Solution: choosing the strain along [001] under uniaxial stress that gives SiGeO4 (P-42_1m) its wanted mean nearest-neighbour distance

Question: which strain along [001] under uniaxial stress gives SiGeO4 (P-42_1m) a mean nearest-neighbour distance of 1.8046 Å, within 0.0006 Å? It is answered by runs with LAK in VASP. Only the following settings are available: 0, +0.5, +1 and +1.5 %.

The first run, at +1 %, gives 1.7999 Å.

Next step: +1.5 %, chosen because the value is too low and stretching a crystal usually moves its atoms apart. This run gives 1.8042 Å. Since this lies within the tolerance of the target value, no further runs are needed.